The aim was a density of 8.598 g/cm³ for Mo2SiGe3 (Pm), with a tolerance of 0.030 g/cm³, reached by varying the pressure. All runs were done in GPAW at the PBEsol level. Runs were available for 0, 5, 10 and 15 GPa, and only for these.

The first run, at 0 GPa, gave 8.025 g/cm³. It is known that pressure raises the density. With the value too low, 10 GPa was chosen next and gave 8.428 g/cm³.

From the last two runs, a linear estimate placed the target near 14.2 GPa. Since 15 GPa was the closest available setting, it was used, giving 8.606 g/cm³. The search ended here, since the result was within the tolerance.

The following table records every run in the order it was made.

\begin{tabular}{lr}
\hline
pressure (GPa) & density (g/cm³) \\
\hline
0 & 8.025 \\
10 & 8.428 \\
15 & 8.606 \\
\hline
\end{tabular}